We search 8 crystals of three elements for a band gap of 1.665 eV, within 0.070 eV. One candidate is calculated at a time, with SCAN in VASP. The structures used here come from an earlier relaxation with PBEsol. The mean atomic mass is already known for each candidate:

| candidate | structure | mean atomic mass (u) |
|---|---|---|
| SiSnS3 | R3c | 48.59 |
| GaIn3Sb4 | P3m1 | 112.65 |
| LaNbO4 | P-4m2 | 49.30 |
| MgZn3S4 | Cm | 43.59 |
| SiSn3C4 | P3m1 | 54.03 |
| Al2CoIr | Heusler | 76.28 |
| Si4GeSn | Imm2 | 50.61 |
| LaHfN2 | P4/mmm | 86.35 |

The search relies on a rule for crystals of three elements. From earlier results, those with a higher mean atomic mass mostly show a smaller band gap. First candidate: Si4GeSn. Result: 0.506 eV. Below the target, so we move to a lower mean atomic mass. MgZn3S4 has 43.59 u and gives 2.951 eV. By a straight line through the last two points, the target lies at a mean atomic mass near 47.28 u. We pick SiSnS3, with 48.59 u. It gives 0.921 eV. After three runs, the search stopped without a hit. The expected range for the mean atomic mass is 43.59 u to 48.59 u. This follows from the results and the rule used to pick candidates. No untried candidate is inside this range. The best result was 0.921 eV, for SiSnS3.